This search looks for the pressure that gives Ba2TiSnO6 (P4/mmm) a mean nearest-neighbour distance of 2.1554 Å, within 0.0010 Å. All runs use MS2 in VASP 6.6.1. Calculations can be done for 0, 2, 4 and 6 GPa and for no other settings.

Run 1, at 2 GPa: 2.1624 Å. The value so far is too high. It is known that pressure usually brings the atoms closer together. So the next setting is 6 GPa. It gives 2.1476 Å. The last two points on a straight line give about 3.9 GPa for the target. The run goes to 4 GPa, the nearest option, and gives 2.1548 Å. The value is within the tolerance. The target was 2.1554 Å. Runs made: three runs.